The aim here is to find the biaxial strain in the (0001) plane that gives ScAlIn2O6 (R3) a density of 5.689 g/cm³, within 0.020 g/cm³. I ran the calculations with PBEsol in GPAW. The settings are limited to -2.4, -1.2, 0, +1.2 and +2.4 %, so any run has to use one of them.

At 0 %, the first run gave 5.846 g/cm³.

At this point the result was too high. It is known that stretching a crystal usually lowers its density, and that told me which side to search on. The next setting was +2.4 %, with a result of 5.694 g/cm³. Since this lies within the tolerance, no further runs were needed. The search took two runs in total.